The task was to identify which of 8 sheets that contain bismuth has an electron affinity of 4.303 eV within 0.009 eV. The electron affinity was computed successively for individual candidates with LDA in CP2K. These calculations were performed on structures relaxed earlier with r2SCAN+D3(BJ). The following table gives the band gap of the candidates, taken from earlier calculations.

```
candidate             form  band gap (eV)
Bi2Te3            2 layers          0.626
In2Bi2Sb2Te9  single layer          0.383
AgBiP2Se6         2 layers          1.212
GeBiTe3           3 layers          0.487
BiSb5Te9      single layer          0.671
Bi5SbTe9          2 layers          0.580
Bi3SbTe6          2 layers          0.574
Bi2Sb2Te5Se       2 layers          0.435
```

Earlier results establish a tendency within sheets that contain bismuth: those with a larger band gap mostly have a smaller electron affinity. The candidates were chosen with this in mind. The search started with Bi5SbTe9, whose electron affinity comes out as 4.735 eV. Since the result is too high, AgBiP2Se6, whose band gap is larger at 1.212 eV, was calculated next, giving 4.302 eV. With the tolerance met, this crystal is identified as the one sought.